Finding the biaxial strain in the (001) plane that gives K2SnCl6 (Fm-3m) a wanted volume per atom

We want to find the biaxial strain in the (001) plane at which K2SnCl6 (Fm-3m) attains a volume per atom of 30.41 Å³, to within 0.03 Å³. This is done with a series of calculations using PBE in VASP. The calculations, however, can only be carried out at 0, +0.75, +1.5 and +2.25 %, and at no other settings.

We begin at 0 %, where the calculation yields 29.79 Å³. The result up to this point is too low. It is known that stretching a crystal usually gives it more volume, so the setting has to be shifted accordingly, and with +1.5 % the calculation gives 30.22 Å³.

If the last two results are joined by a straight line, the target falls at about +2.16 %. The closest setting on offer is +2.25 %, which gives 30.42 Å³. With this result inside the tolerance, the search stops, having taken three runs in total.

The runs described above are gathered in the table that follows, arranged in the order in which they were performed.

```
strain (%)  volume per atom (Å³)
0                          29.79
1.5                        30.22
2.25                       30.42
```